Question: which of 15 crystals of the CsCl type has a lattice parameter a of 2.785 Å, within 0.020 Å? We calculate the lattice parameter a one candidate at a time, using AM05 in VASP 6.6.1.

Each candidate comes with a known mean atomic mass, shown here.

```
candidate  mean atomic mass (u)
TiPd                       77.1
PtRu                      148.1
TiPt                      121.5
YMg                        56.6
TiOs                      119.0
AlRu                       64.0
CoGe                       65.8
NbRu                       97.0
GaNi                       64.2
HfOs                      184.4
TiNi                       53.3
NiCu                       61.1
CrSi                       40.0
AlCo                       43.0
ZrNi                       75.0
```

Among crystals of the CsCl type, a higher mean atomic mass mostly goes with a larger lattice parameter a. This comes from earlier results. It helps us pick the next candidate.

We start with TiPt. The result is 3.135 Å.

The result is above the target. The next candidate should have a lower mean atomic mass. We take NiCu, whose mean atomic mass is 61.1 u, and get 2.786 Å.

This is the crystal the search was after. It took two runs to find it.